Transverse speed of sound among crystals of space group P-43m

Question: which of 15 crystals of space group P-43m has a transverse speed of sound of 2.249 km/s, within 0.100 km/s? The transverse speed of sound is calculated with PBEsol in the unnamed plane-wave code, one candidate at a time. The mean atomic mass of each candidate is already known:

| candidate | mean atomic mass (u) |
|---|---|
| Si3Sn5 | 84.73 |
| V4Fe4BiAs3 | 71.74 |
| In4PN3 | 66.53 |
| Al4PN3 | 22.62 |
| ZrTi3Ni4Ge4 | 63.34 |
| Zn3GaN4 | 40.24 |
| Ge3Sn5 | 101.43 |
| Sc4Pd3PtSb4 | 98.43 |
| Ga4Sb3As | 89.89 |
| Sc4Au4Ge3Sn | 108.69 |
| B4PN3 | 14.53 |
| ScAl3N4 | 22.74 |
| Ga4PN3 | 43.99 |
| BeCu3S4 | 40.99 |
| Ti4Pt4Si3Ge | 94.06 |

In crystals of space group P-43m, the transverse speed of sound is mostly lower where the mean atomic mass is higher. Earlier results show this, and we use it to choose.

Start with BeCu3S4. Result: 2.715 km/s.

The last result is too high. So a crystal with a higher mean atomic mass is next: Ga4PN3, with 43.99 u. It gives 3.825 km/s.

For Ga4PN3 the value went the wrong way. The rule of thumb failed here. The mean atomic mass is not the only factor. The search continues. Since the result is too high, the next candidate has a higher mean atomic mass. This is V4Fe4BiAs3, with 71.74 u. Its result: 2.997 km/s.

A straight line through the last two results puts the target at a mean atomic mass of about 96.81 u. Of the candidates left, Sc4Pd3PtSb4 comes nearest, at 98.43 u. It gives 2.595 km/s.

The result is above the target. So the next pick is Ge3Sn5, with a higher mean atomic mass of 101.43 u. It gives 2.212 km/s.

The tolerance is met, so this is the crystal we wanted.